This section determines the biaxial strain in the (001) plane at which the volume per atom of NaAgSe (P4/nmm) reaches 20.115 Å³, within 0.030 Å³. The answer is obtained from LDA calculations in VASP. The available runs are restricted to the settings -1.5, -0.75, 0, +0.75 and +1.5 %.

The initial run is made at 0 % and gives 20.173 Å³. As the current value is too high and stretching a crystal usually gives it more volume, the search moves to −1.5 %. The result there is 19.846 Å³. The results at −1.5 % and 0 % enclose the target. A run at the intermediate setting −0.75 % gives 20.010 Å³. The results for −0.75 % and 0 % enclose the target of 20.115 Å³, but both miss it by more than the tolerance, and no other setting lies between them. The best available result is 20.173 Å³, for 0 %. A linear estimate puts the target at about −0.27 %.